## Adjustment of the mean nearest-neighbour distance of Sr2ZnS3 (Pnma) by variation of the biaxial strain in the (001) plane

This page records a search for the biaxial strain in the (001) plane that gives Sr2ZnS3 (Pnma) a mean nearest-neighbour distance of 2.584 Å, within 0.001 Å. All runs were made with PBE in VASP. Runs can be performed at the following settings only: -2.4, -1.2, 0, +1.2 and +2.4 %.

At 0 %, a value of 2.572 Å is found in the first run.
It is known that stretching a crystal usually moves its atoms apart. With the current value too low, the search was therefore moved to +1.2 %, which gave 2.580 Å.
The search is continued in the same direction, to +2.4 %. This gives 2.584 Å.
With this, the target of 2.584 Å is met within the tolerance, and the search is ended.

The runs described in this section are listed below in chronological order.

```
strain (%),mean nearest-neighbour distance (Å)
0,2.572
1.2,2.580
2.4,2.584
```